The task is to find, among 12 crystals of space group I-42m, a crystal whose basal-plane lattice thermal conductivity at 300 K lies within 0.5 W/(m K) of 10.9 W/(m K). Candidates are calculated one after the other with PBEsol in the unnamed plane-wave code.

Values of the Debye temperature for all candidates come from earlier calculations and are shown here.

| candidate | elastic Debye temperature (K) |
|---|---|
| CdAg2GeTe4 | 162.5 |
| In4SbAsP2 | 245.4 |
| Zn2AlCuS4 | 379.1 |
| Cu2AgSbSe4 | 205.7 |
| ZnCu2GeTe4 | 222.1 |
| TlAgHg2Te4 | 138.4 |
| CdAg2SnTe4 | 155.9 |
| MgCu2GeTe4 | 208.1 |
| Mg2AlAgSe4 | 226.7 |
| MgAg2SnSe4 | 175.4 |
| CdAg2SiTe4 | 171.4 |
| Cu3SbTe4 | 191.1 |

For crystals of space group I-42m, earlier results indicate that the Debye temperature and the basal-plane lattice thermal conductivity at 300 K tend to rise together: a higher Debye temperature mostly means a higher basal-plane lattice thermal conductivity at 300 K. The choice of candidates follows this. The first candidate is CdAg2GeTe4, and its basal-plane lattice thermal conductivity at 300 K comes out as 1.4 W/(m K). With the value too low, a candidate with a higher Debye temperature follows. In4SbAsP2, whose Debye temperature is 245.4 K, gives 14.7 W/(m K). The last two results, joined by a straight line, point to a Debye temperature of about 221.7 K. Running ZnCu2GeTe4 (222.1 K), the nearest remaining, gives 11.0 W/(m K). The crystal therefore meets the condition, and no further candidates need to be checked.